**The density of states near the Fermi level of crystals of space group P4/mmm and the search for a wanted value**

Which of 13 crystals of space group P4/mmm has a density of states near the Fermi level of 1.0 states/eV per atom, within 0.1 states/eV per atom? To answer this, revPBE calculations are run in GPAW on one candidate after another.

Each candidate's mean atomic mass is known from the outset and is listed below.

| candidate | mean atomic mass (u) |
|---|---|
| Sc2PBr3 | 60 |
| TiTaMo2 | 105 |
| HfTiN2 | 64 |
| CuRu | 82 |
| MgSnS2 | 52 |
| TiTaN2 | 64 |
| Ti2CN | 30 |
| Sc2PCl3 | 38 |
| TaNbC2 | 74 |
| Sc2ZnSi | 46 |
| Sc2PI3 | 84 |
| Zr4Cu3Ir | 93 |
| HfTaMo2 | 138 |

Earlier results for crystals of space group P4/mmm indicate that a higher mean atomic mass mostly goes together with a higher density of states near the Fermi level. The choice of candidates was based on this.

As a starting point, TaNbC2 is calculated, giving a density of states near the Fermi level of 0.3 states/eV per atom.

The value falls short of the target, and the search therefore moves to a higher mean atomic mass. For TiTaMo2, with a mean atomic mass of 105 u, the result is 1.3 states/eV per atom.

The last two results define a straight line that reaches the target at a mean atomic mass of about 96 u. Of the candidates not yet calculated, Zr4Cu3Ir (93 u) is closest, and its result is 1.0 states/eV per atom.

This value meets the target within the tolerance, so this crystal is the one being looked for.